The search covers 8 crystals of space group Immm and looks for a maximum zone-centre phonon frequency without LO shift of 482.03 cm⁻¹ within 20.00 cm⁻¹. Each candidate is calculated in turn with PBEsol in Quantum ESPRESSO.

The following volumes per atom come from earlier calculations on the candidates.

```
candidate,volume per atom (Å³)
Si2GeSnO8,9.301
Ag2PdO2,13.322
Sr2PdO3,14.766
TiAl2,15.940
YSc2N3,12.226
Si3GeO8,8.248
Li2TiO3,8.491
Sc2BN3,9.544
```

Earlier results for crystals of space group Immm indicate that those with a larger volume per atom mostly have a lower maximum zone-centre phonon frequency without LO shift, and the search uses this.

First, Li2TiO3 is calculated. Its maximum zone-centre phonon frequency without LO shift is 616.22 cm⁻¹. Since the value is too high, the next candidate is Sc2BN3, whose volume per atom is larger (9.544 Å³). Result: 708.30 cm⁻¹. The step to Sc2BN3 led away from the target, which shows that volume per atom is only a rough guide. The search proceeds. Since the value is too high, the next candidate is Ag2PdO2, whose volume per atom is larger (13.322 Å³). Result: 471.10 cm⁻¹. With this crystal the target 482.03 cm⁻¹ is met, and the search ends after three runs.